## Progress report: searching crystals of space group Cm for a chosen Young's modulus

Using SevenNet-0 in SevenNet, we calculate the Young's modulus of 12 crystals of space group Cm one at a time until we find one at 100.3 GPa, within 4.0 GPa.

Earlier calculations already give the volume per atom for every candidate. These values are collected here.

```
candidate,volume per atom (Å³)
HfIn2GeO7,14.518
Cd3Pb3Te3Se2S,28.562
MgZn2CdO4,13.442
TaSi5Ge3C3,15.183
Al2In3BAs6,24.428
Sc3NiBC3,11.600
Al5Ga3SbP7,21.722
La2SiGeO7,15.610
Co2SbAs,15.482
Mg2Zn5O7,12.383
TiSiN2O,13.416
Zn2Al3InO8,10.831
```

We let earlier results guide the search. For crystals of space group Cm, those with a larger volume per atom have mostly shown a lower Young's modulus.

We started with Cd3Pb3Te3Se2S, which gives 40.0 GPa. That is too low, so the next candidate should have a smaller volume per atom. We chose Al5Ga3SbP7, whose volume per atom is 21.722 Å³, and it gives 82.2 GPa. Since the value is too low, we picked La2SiGeO7, which has a smaller volume per atom of 15.610 Å³. The result is 93.8 GPa. From a linear estimate through the last two points, the target corresponds to a volume per atom near 12.185 Å³. The closest candidate left is Mg2Zn5O7, at 12.383 Å³, which yields 108.5 GPa. A straight line through the last two results puts the target at a volume per atom of about 14.183 Å³. Of the remaining candidates, HfIn2GeO7 (14.518 Å³) comes nearest, and it gives 100.8 GPa. This is within the tolerance, so this crystal is the one sought.